At which biaxial strain in its plane does the band gap of CdI2 (single layer) reach 2.28 eV, within 0.01 eV? Calculations with LDA in CP2K answer this. The available settings are limited to -2, -1, 0, +1 and +2 %.

At +2 %, the first calculation gives 2.49 eV.

The first run used an end setting. Its result is too high. So the remaining candidates all lie on one side. The run at +1 % comes next. It yields 2.45 eV.

The step helped but did not reach the target. A further step to 0 % gives 2.40 eV.

By a straight line through the last two results, the target lies at about −2.4 %. The nearest setting available is −2 %. There the result is 2.28 eV.

This is within the tolerance. The search ends.